This section asks what strain along [010] under uniaxial stress brings the volume per atom of Ta2WC3 (C2/m) to 10.613 Å³. A tolerance of 0.009 Å³ applies, and the calculations use PET-OMAD-S in UPET. No settings other than -2.4, -1.2, 0, +1.2 and +2.4 % can be run.

Starting at +2.4 %, the calculation returns 10.799 Å³. So far the value is too high. The relevant fact is that stretching a crystal usually gives it more volume. Accordingly, 0 % is tried next. Its result is 10.709 Å³. A linear estimate from the last two results points to about -2.6 %. The closest setting that can be used is -2.4 %. It yields 10.618 Å³. This lies within the tolerance of the target, and the search ends.

The following table summarizes every run in chronological order.

```
strain (%)  volume per atom (Å³)
2.4                       10.799
0                         10.709
-2.4                      10.618
```